### Finding a match for a specified transverse speed of sound among crystals that contain mercury

To find a crystal among 15 crystals that contain mercury whose transverse speed of sound equals 1.365 km/s within 0.030 km/s, we calculated the transverse speed of sound candidate by candidate using MACE-MPA-0 in MACE.

Each candidate's mean atomic mass was known beforehand and is given in the table below.

| candidate | structure | mean atomic mass (u) |
|---|---|---|
| Mg4CdHgAs4 | Pm | 71.0 |
| Zn2Hg2PbS5 | Imm2 | 89.9 |
| Cu2HgSnSe2S2 | Fmm2 | 83.6 |
| AlCdCuHgSe4 | I-4 | 89.9 |
| Mg8Hg4TeSe4S7 | P3m1 | 69.4 |
| BaMg2Hg3O6 | C2/m | 73.6 |
| BeHgS2 | R3m | 68.4 |
| Zn5HgTeS5 | P3m1 | 67.9 |
| Mg3HgSe2S2 | P3m1 | 61.9 |
| Mg5HgO6 | P2/m | 34.8 |
| Cd2Hg2SeS3 | P3m1 | 100.1 |
| Hg3Te2Se | P3m1 | 156.0 |
| MgCd2HgSe4 | Pmm2 | 95.7 |
| ZnCdHg2S4 | P-42m | 88.4 |
| CdHgTeSe | I-4m2 | 129.9 |

Earlier results for crystals that contain mercury show that those with a higher mean atomic mass mostly have a lower transverse speed of sound, and this trend guided the choice among the candidates. The search started with Mg8Hg4TeSe4S7, whose transverse speed of sound comes out as 1.819 km/s. The value exceeds the target, and we therefore selected MgCd2HgSe4, whose mean atomic mass of 95.7 u is higher. Its calculation gives 1.611 km/s. Going by a linear estimate through the last two results, the target lies at a mean atomic mass near 126.8 u. Among the remaining crystals, CdHgTeSe is closest with 129.9 u, and it gives 1.437 km/s. A straight line through the last two results puts the target at a mean atomic mass of about 144.1 u. Of the candidates left, Hg3Te2Se comes nearest, with 156.0 u. It gives 1.382 km/s. This candidate is accordingly the crystal in question, which brought the search to an end.